Which of these 13 crystals that contain calcium has a shear modulus of 57.42 GPa, within 2.00 GPa? We calculate the shear modulus one candidate at a time, using SevenNet-0 in SevenNet. The table lists the mean nearest-neighbour distance for each candidate, from earlier calculations.

```
candidate    structure  mean nearest-neighbour distance (Å)
Ca2SO           P4/mmm                               2.6715
Ca2MgSbN        P4/mmm                               2.5052
CaCuO2          P4/mmm                               2.0805
SrCaV2O6        P4/mmm                               2.0835
Ca3ZnCu2O6        P2/m                               2.0762
Ca2MgAsN        P4/mmm                               2.4472
Sr3CaIn2Pd4         P1                               2.9243
CaFeCO2         P4/mmm                               2.0249
Ba3CaTi4O12      Im-3m                               2.1639
CaZr4O8           R-3m                               2.1859
CaCuSe2         P4/mmm                               2.6037
SrCaCr2Bi4        P4mm                               3.1267
Sr2CaO3          P-3m1                               2.5278
```

Earlier results for crystals that contain calcium show that a larger mean nearest-neighbour distance mostly goes with a lower shear modulus. This guides the choice. We start with CaZr4O8. Result: 28.30 GPa. Too low. We choose CaFeCO2, with a smaller mean nearest-neighbour distance of 2.0249 Å. It gives 69.65 GPa. A straight line through the last two results puts the target at a mean nearest-neighbour distance of about 2.0725 Å. Of those left, Ca3ZnCu2O6 comes nearest (2.0762 Å). It gives 55.58 GPa. The target was 57.42 GPa. This crystal meets it, so the search stops.